Screening crystals that contain hafnium for a target band gap

I search 9 crystals that contain hafnium for a band gap of 3.53 eV, within 0.10 eV. Each candidate gets its own PBE calculation in the unnamed code.

We already have the formation energy for every candidate from earlier calculations. They are:

| candidate | formation energy (eV/atom) |
|---|---|
| Zr2HfVO8 (Pmm2) | -3.02 |
| ZrHfO4 (P-4m2) | -3.40 |
| Ca2ZrHfO6 (Fm-3m) | -3.14 |
| ZrHf2SnO8 (R3m) | -2.86 |
| Hf2NbN3 (I4/mmm) | -1.44 |
| ZrHf2Nb2N5 (Imm2) | -1.40 |
| ZrHfCd2O6 (Fm-3m) | -2.15 |
| Ba3ZrHf2O9 (P-3m1) | -3.31 |
| LaHf2CuO6 (P4/mmm) | -2.78 |

Earlier results for crystals that contain hafnium show that those with a higher formation energy mostly have a smaller band gap, and I use that to guide the choice.

1. First comes Hf2NbN3. Its band gap is 0.00 eV.
2. The result falls short, so a crystal with a lower formation energy comes next. For Zr2HfVO8 (-3.02 eV/atom) I get 0.00 eV.
3. That is too low, so I take a crystal with a lower formation energy next: ZrHfO4, whose formation energy is -3.40 eV/atom. It gives 4.27 eV.
4. A linear estimate places the target at a formation energy near -3.33 eV/atom. Among the remaining crystals, Ba3ZrHf2O9 with -3.31 eV/atom is closest. It gives 3.45 eV.

It falls within the tolerance, so this crystal is the one, found after four runs.